# Finding the biaxial strain in the (0001) plane that gives GaBAsN (P-6m2) a set mean nearest-neighbour distance

Search over biaxial strain in the (0001) plane for GaBAsN (P-6m2): the mean nearest-neighbour distance should come to 1.9010 Å within 0.0020 Å. Calculations: LDA, VASP 6.6.1. Calculations can be done at -1, -0.5, 0, +0.5 and +1 % only.

Run 1 at 0 % yields 1.8821 Å.

The value so far is too low. Since stretching a crystal usually moves its atoms apart, the next setting is +1 %, which gives 1.9009 Å. This is within the tolerance, so the search ends.